The question is at which biaxial strain in the (001) plane the minimum direct gap of SiGeO4 (Cmmm) reaches 2.784 eV, to within 0.030 eV. Calculations with VASP at the PBEsol level are used to answer it. Calculations are, however, available only at -2, -1, 0, +1 and +2 %, so the answer must be drawn from these settings alone.

We begin at 0 %, which gives 3.040 eV. The value exceeds the target. Since one run alone does not reveal the direction of change, a further calculation is performed at +1 %, yielding 2.911 eV. A linear estimate from the last two points places the target near +2.0 %, so the next run is at +2 %, the closest setting available. It gives 2.799 eV. As this is within the tolerance of the target, the search is complete, having required three runs in all.

All the runs discussed in this section are collected below, in order of execution.

| strain (%) | minimum direct gap (eV) |
|---|---|
| 0 | 3.040 |
| 1 | 2.911 |
| 2 | 2.799 |